The objective was a uniaxial stress of -3.7 GPa (tolerance 0.4 GPa) for Pt (hcp), adjusted through the strain along [0001] under uniaxial stress. Runs were done in Quantum ESPRESSO with PBE. Only the settings -1.5, -0.75, +0.75 and +1.5 % were available for runs.

The first run, at +1.5 %, gave 3.6 GPa. Because more stretching needs more tensile stress, and because the value so far was too high, the search continued with -0.75 %. This run gave -1.8 GPa. By linear estimate from the two latest runs, the target lay near -1.54 %. The next run used -1.5 % and gave -3.6 GPa. That value lay within the tolerance, and the search was closed.